We look for the pressure that gives Al6CuIr (P-6m2) a volume per atom of 14.99 Å³, to within 0.04 Å³, using PBEsol in ABINIT 10.8.3. We can run the calculations only at 0, 2.5, 5 and 7.5 GPa.

Starting point 0 GPa. Result: 15.27 Å³. So far the value is too high, and pressure lowers the volume per atom. This points to 5 GPa as the next setting. It gives 14.72 Å³.

From the last two runs a straight line gives roughly 2.5 GPa. We take 2.5 GPa as the nearest setting. Result: 14.98 Å³. This meets the target of 14.99 Å³, so no further runs are needed.